## The lattice parameter a of Ga4In4Se5S3 (Pm) as a function of the share of Ga replaced by Al

Our aim is a lattice parameter a of 6.649 Å for Ga4In4Se5S3 (Pm), within 0.002 Å, by choosing the share of Ga replaced by Al. We find the right setting through PBE+D3(BJ) calculations done with VASP. Only the following settings can be computed: 0, 25, 50, 75 and 100 %.

A first run at 75 % gives a value of 6.618 Å. Since the result is too low and one run does not show which way to move, a second run follows at 100 %. It yields 6.605 Å.

A linear estimate from the last two runs points to about 15 %. The nearest setting we can use is 25 %, and it gives 6.636 Å. The last step went the right way but not far enough, so we go further, to 0 %. This gives 6.649 Å. With this, the target of 6.649 Å is met within the tolerance, and we stop.